Adjustment of pressure for a prescribed volume per atom of AlInAs2 (R3m)

Calculations with LDA in VASP were used to determine the pressure at which the volume per atom of AlInAs2 (R3m) reaches 22.53 Å³, within 0.10 Å³. No settings other than 0, 2, 4 and 8 GPa were considered in the calculations.

A first run is made at 0 GPa. It gives 24.88 Å³. The next run used 4 GPa, which gave 23.59 Å³. This setting was chosen on the side indicated by physics, since pressure lowers the volume per atom and the preceding value was too high. The target is estimated at about 7.3 GPa by a straight line through the two latest runs. The nearest setting that can be used is 8 GPa, and it gives 22.58 Å³. The target 22.53 Å³ is thereby reached within the tolerance, and no further runs were made.